Crystals of two elements: finding a match for a target minimum direct gap

We're looking among 11 crystals of two elements for one with a minimum direct gap of 2.322 eV, to within 0.200 eV. We work through them one by one, using G0W0@r2SCAN in VASP. For the structures, we started from ones relaxed with r2SCAN+D3(BJ).

What we do know up front is the mean atomic mass of every candidate:

\begin{tabular}{lrr}
\hline
candidate & structure & mean atomic mass (u) \\
\hline
InSe & P6\_3mc & 97 \\
AlSe & P6\_3mc & 53 \\
H11C19 & P2\_1/c & 8 \\
MoF6 & Pnma & 30 \\
SnF4 & C2/c & 39 \\
GeF4 & C2/c & 30 \\
WS2 & R3m & 83 \\
PbF4 & C2/c & 57 \\
RuO4 & C2/c & 33 \\
AuCl3 & P2\_1/c & 76 \\
ZrS2 & R-3m & 52 \\
\hline
\end{tabular}

Here's a helpful pattern: among crystals of two elements, the mean atomic mass and the minimum direct gap tend to move in opposite directions. A higher mean atomic mass mostly means a smaller minimum direct gap. We start with AuCl3, and its minimum direct gap comes out at 3.268 eV. The value being too high, the search turns to WS2, which has a higher mean atomic mass (83 u). Its calculated value is 2.432 eV. That's within the tolerance of the target, so we have found our crystal.